Target: an effective hole mass of 0.433 mₑ for Li6AsP (P-6m2), within 0.004 mₑ. The biaxial strain in the (10-10) plane is varied, and each run is calculated with PBEsol in FLEUR. The crystal structures were relaxed beforehand with PBE. Results can be obtained for 0, +1.5, +3 and +4.5 %, but not for intermediate or other settings.

The run at 0 % comes first and gives 0.515 mₑ. With the value of the first run too high at the extreme setting, the search can proceed in one direction only. It continues with +1.5 %, giving 0.477 mₑ.

A straight line through the two latest results meets the target near +3.2 %, so +3 % is run next. It gives 0.453 mₑ. The last two runs, joined by a straight line, point to about +4.3 %. The nearest setting, +4.5 %, gives 0.435 mₑ. This satisfies the target within tolerance, and the search ends.